# Setting shear strain between [100] and [001] to reach a chosen band gap in SiO2 (I-42d)

At which shear strain between [100] and [001] does the band gap of SiO2 (I-42d) reach 5.81 eV, within 0.01 eV? This is determined here through PBEsol calculations in Quantum ESPRESSO. The runs were restricted to 0, +2.25, +4.5 and +6.75 %, and no other settings can be evaluated.

The first run, at 0 %, gives 5.83 eV.

An extreme setting was used for the first run, and the resulting value exceeded the target. The remaining settings all lie on one side of it. Of these, +4.5 % came next and gave 5.73 eV.

As 0 % and +4.5 % bracket the target, the search continues at +2.25 %, which lies between them. The value there is 5.81 eV.

This lies within the tolerance, and the search ends here.